**In search of the right biaxial strain in the (0001) plane: the static permittivity of La2O3 (P-3m1)**

Using PBEsol in the unnamed code, I looked for the biaxial strain in the (0001) plane at which the static permittivity of La2O3 (P-3m1) equals 30.2 to within 0.6. I could only run the calculations at -3, -1.5, 0, +1.5 and +3 %, so the answer has to come from those settings.

The first calculation, at 0 %, comes out at 26.6. Too low, but a single run does not show which way the value moves. A second run at +3 % gives 32.0. By a straight line through the last two points, the target should lie around +2.0 %. At +1.5 %, the nearest setting, the result is 28.8. So the target of 30.2 cannot be hit with the settings on offer. It lies between the results for the neighbours +1.5 % and +3 %, neither within the tolerance. The best of the two is +1.5 %, with 28.8. If the value changed in a straight line between them, it would reach the target at about +2.2 %.

Here is the full record of those runs, in the order they were made.

```
strain (%)  static relative permittivity
0                                   26.6
3                                   32.0
1.5                                 28.8
```